The aim is to identify the strain along [0001] under uniaxial stress for which MoN (NiAs type) exhibits a volume per atom of 9.546 Å³ within 0.008 Å³. The calculations employ LDA as implemented in VASP 6.6.1. Runs could be performed exclusively at -4.5, -3, -1.5 and 0 %, and no intermediate settings were considered.

A first calculation is made at 0 %, giving 9.656 Å³.

The value obtained so far is too high. Since stretching a crystal usually gives it more volume, the next run used −1.5 %, which gave 9.597 Å³.

A linear estimate based on the last two runs places the target near −2.8 %. The closest available setting is −3 %, which yields 9.545 Å³.

With this result inside the tolerance, the search is complete after three runs in total.